The pressure at which GeSe (rock salt) attains a given lattice parameter a

The pressure is sought at which GeSe (rock salt) has a lattice parameter a of 5.57 Å, within 0.01 Å, using calculations with PBEsol in ABINIT. Calculations are available only at 0, 1.5, 3, 4.5 and 6 GPa.

Starting at 6 GPa, the result is 5.42 Å. The value so far is too low. Since pressure usually shortens the lattice parameters, the next setting is 3 GPa, which gives 5.49 Å.

A straight line through the last two runs reaches the target at about −0.4 GPa. The nearest available setting, 0 GPa, gives 5.56 Å. The result meets the target of 5.57 Å within the tolerance, so the search stops here.